## Which pressure gives FeNi3 (Cu3Au type) the wanted volume per atom

Question: at which pressure does the volume per atom of FeNi3 (Cu3Au type) reach 10.604 Å³, within 0.020 Å³? Answered by calculations with PBEsol in VASP. Settings that can be run are limited to 0, 2.5, 5 and 7.5 GPa.

Initial setting 7.5 GPa. Result: 10.273 Å³. Value too low at this point. Because pressure lowers the volume per atom, the correction points toward 2.5 GPa. Run at 2.5 GPa: 10.482 Å³. Straight-line estimate: -0.4 GPa. Next run at the nearest available setting, 0 GPa. Result 10.597 Å³. The target was 10.604 Å³, and this result is within tolerance. Done.

Below is a list of each run from first to last.

```
pressure (GPa),volume per atom (Å³)
7.5,10.273
2.5,10.482
0,10.597
```